At which pressure does the volume per atom of BiO2 (P4_2/mnm) come to 14.5 Å³, within a tolerance of 0.1 Å³? Calculations with LDA, carried out in VASP, are used to answer this. Runs were possible at 0, 2, 4 and 8 GPa only, and the discussion below is confined to these settings.

A first run is made at 0 GPa, yielding 15.1 Å³. At 2 GPa, the calculation gives 14.9 Å³. This setting was selected because the preceding value was too high and because pressure lowers the volume per atom. The previous step brought the value closer to the target without reaching it. Continuing in the same direction, a run at 4 GPa yields 14.7 Å³. Although the change went the right way, it fell short of the target, so the setting is advanced to 8 GPa. The result there is 14.4 Å³. As this value is within the tolerance of the target, the search is concluded, having required four runs in total. By interpolation between the results, the setting for exactly 14.5 Å³ is estimated at about 6.67 GPa.